## The biaxial strain in the (0001) plane at which AlBPN (P-6m2) reaches the volume per atom I was after

For AlBPN (P-6m2), I searched for the biaxial strain in the (0001) plane that sets its volume per atom to 14.94 Å³, within 0.03 Å³, using PBE+D3 in Quantum ESPRESSO. I could only run the calculations at -0.75, 0, +0.75 and +1.5 %, so the answer has to come from those settings.

I started at 0 % and got 14.75 Å³. So far the value was too low. It is well established that stretching a crystal usually gives it more volume, so the next setting to try was +1.5 %, and it gave 15.11 Å³. The linear estimate from the last two runs is about +0.79 %. The nearest setting I can use is +0.75 %, which gives 14.93 Å³. This falls within the tolerance, and I stopped there.

For completeness, here are all the runs described above, in the order I made them.

| strain (%) | volume per atom (Å³) |
|---|---|
| 0 | 14.75 |
| 1.5 | 15.11 |
| 0.75 | 14.93 |